Using GPAW 26.7.0 with PBEsol, we search for the biaxial strain in the (001) plane that brings the volume per atom of Cu6MoSnS8 (Pm) to 18.473 Å³ within 0.020 Å³. Runs can be carried out only at -1, -0.5, 0, +0.5 and +1 %, with no intermediate settings.

The search begins at 0 %, with a result of 18.385 Å³.

The value obtained so far is too low. It is known that stretching a crystal usually gives it more volume, so the search moves to +0.5 % and obtains 18.462 Å³.

This lies within the tolerance, and the search ends after two runs.